Among 12 films with (100) faces, one is sought whose minimum direct gap lies within 0.100 eV of 0.659 eV. Candidates are calculated one after the other, using PBE in the unnamed code. Earlier calculations provide these values of the mean nearest-neighbour distance:

```
candidate	crystal structure	film	mean nearest-neighbour distance (Å)
BaCdPF(100)	P4/nmm	6.6 Å	2.5718
Ga2InAs3(100)	Imm2	6.1 Å	2.5093
Sr2ZrHfO6(100)	I4/m	5.8 Å	2.0988
Ga2TeS2(100)	I4_1md	7.2 Å	2.4147
Mg4Zn3O7(100)	C2/m	9.5 Å	2.0437
Ta2O5(100)	Cmmm	7.7 Å	1.9045
ZnCd4Te5(100)	Imm2	4.6 Å	2.7152
GaIn4Bi5(100)	I-4m2	4.8 Å	2.8844
BAsO4(100)	I-4	6.9 Å	1.5002
Mg5TeSe3S(100)	Imm2	4.3 Å	2.4923
Sn4PbTe4Se(100)	I4mm	9.0 Å	2.9653
Ga6Sb2AsP3(100)	C2	6.1 Å	2.4332
```

For films with (100) faces, the minimum direct gap mostly falls as the mean nearest-neighbour distance rises. Earlier results show this. The choice of the next candidate follows it. Starting with BaCdPF(100) gives 0.948 eV. The result is above the target. The next candidate should have a larger mean nearest-neighbour distance. ZnCd4Te5(100), at 2.7152 Å, gives 2.002 eV. ZnCd4Te5(100) did not behave as the rule of thumb expects. Its result went further from the target. So the mean nearest-neighbour distance alone does not decide. Since the value is too high, a candidate with a larger mean nearest-neighbour distance is chosen next. This is Sn4PbTe4Se(100), whose mean nearest-neighbour distance is 2.9653 Å, and its result is 0.608 eV. This crystal is the match. The search took three runs.